Screening crystals of space group P4/mmm that contain platinum by longitudinal speed of sound

Among 10 crystals of space group P4/mmm that contain platinum, we look for a longitudinal speed of sound of 5.004 km/s within 0.030 km/s, computing each candidate with EAM in LAMMPS.

Earlier calculations give the mean nearest-neighbour distance for every candidate, as the following table shows.

```
candidate  mean nearest-neighbour distance (Å)
NiCu2Pt                                 2.5236
Co7Pd6Pt                                2.6322
CuPt                                    2.6164
CuAgPt2                                 2.6905
Co6PdPt                                 2.5612
CoNiPt4                                 2.6025
PdPt                                    2.7435
FeCo6Pt                                 2.5069
Co9Ni2Pt                                2.5010
FeNi6Pt                                 2.4892
```

Among crystals of space group P4/mmm that contain platinum, a larger mean nearest-neighbour distance has mostly gone together with a lower longitudinal speed of sound in earlier results, and the search makes use of this.

Candidate one is CoNiPt4, which yields 4.270 km/s.

To raise the result, we pick FeNi6Pt, whose mean nearest-neighbour distance is smaller at 2.4892 Å. The calculation gives 5.006 km/s.

This crystal is the one the search looks for, and the search ends after two runs.